### Crystals of space group R3m with a prescribed minimum direct gap

A minimum direct gap of 1.187 eV, within 0.050 eV, is sought among 9 crystals of space group R3m, calculating the candidates one by one with r2SCAN+D4 in VASP 6.6.1. Structural relaxation had been carried out separately, with PBEsol.

Each candidate's mean atomic mass, known beforehand, is given below.

```
candidate,mean atomic mass (u)
Bi3Sb5,154
CuSbSeO,70
NaBiSeS,86
Zn2Cd5Se6S,86
AlBN2,16
Cd4HgTe5,129
Ga2AsP,61
Cd4HgSe5,105
AlInCdO4,45
```

The choice is guided by earlier results for crystals of space group R3m, in which the minimum direct gap is mostly smaller where the mean atomic mass is higher. For AlInCdO4, the first candidate, the minimum direct gap comes out as 1.605 eV. Since the result is too high, Ga2AsP is taken next, with its higher mean atomic mass of 61 u. It gives 1.287 eV. Drawn through the last two results, a straight line meets the target at a mean atomic mass of about 66 u. Nearest among those left is CuSbSeO, at 70 u. It yields 1.188 eV. With this value inside the tolerance, the search is complete after three runs.